# Memo: which of the crystals of the CsCl type meets the wanted maximum lasting d-shell moment

Out of 14 crystals of the CsCl type, I want one whose maximum lasting d-shell moment comes to 0.295 μB within 0.030 μB. The calculations use PBEsol+DMFT in w2dynamics 1.1.5 on the bands of Quantum ESPRESSO 7.5, and I do them for one candidate at a time. All structures used here had already been relaxed with r2SCAN. The calculations assume a paramagnet at 600 K.

For each candidate, the maximum instantaneous d-shell moment is known from earlier calculations:

\begin{tabular}{lr}
\hline
candidate & max. instantaneous moment of a d shell (μB) \\
\hline
ZrCo & 1.5 \\
VRu & 1.9 \\
AlRh & 1.1 \\
RuSi & 1.4 \\
GaRh & 1.2 \\
TiTa & 1.6 \\
TaV & 1.9 \\
TiRu & 1.6 \\
TiPt & 1.6 \\
CoW & 1.6 \\
AuPd & 0.6 \\
VRe & 1.8 \\
CoCu & 1.7 \\
VCo & 2.0 \\
\hline
\end{tabular}

I picked the candidate using earlier results for crystals of the CsCl type, where the maximum lasting d-shell moment is mostly larger when the maximum instantaneous d-shell moment is larger.

First run: RuSi, giving 0.000 μB. Since the result is below the target, I picked a crystal with a larger maximum instantaneous d-shell moment: TiTa, at 1.6 μB. It gives 0.286 μB. This crystal meets the criterion, so I stopped after two runs.